The aim of this search is to find the share of O replaced by S at which the longitudinal speed of sound of ZnO (zinc blende) reaches 5.82 km/s, within 0.02 km/s. Each setting is checked by a calculation with PBE in VASP. The available settings are 0, 25, 50, 75 and 100 %, and runs at any other setting are not possible.

A first calculation at 50 % yields 5.47 km/s. As the result is too low and the direction of change is not yet known, the workflow tries 100 % next and obtains 5.35 km/s.

The previous step went in the wrong direction, so the workflow turns to 25 %, on the opposite side, where it obtains 5.61 km/s. The direction of the last step was right but its size was too small, so 0 % is tried next and gives 5.81 km/s. With this, the target of 5.82 km/s is met within the tolerance, and no further runs are needed.